We want the pressure at which TiNiGe (half-Heusler) has a volume per atom of 14.54 Å³, to within 0.05 Å³. The runs below use PET-OMat-S in UPET. Keep in mind that the calculations are available at 0, 3, 6 and 12 GPa and at no other settings.

Run 1 is at 12 GPa and yields 14.04 Å³.
The current value is too low, and pressure lowers the volume per atom. This points to 6 GPa as the next setting. The run gives 14.55 Å³.
This is acceptably close to the target of 14.54 Å³, so the search is complete.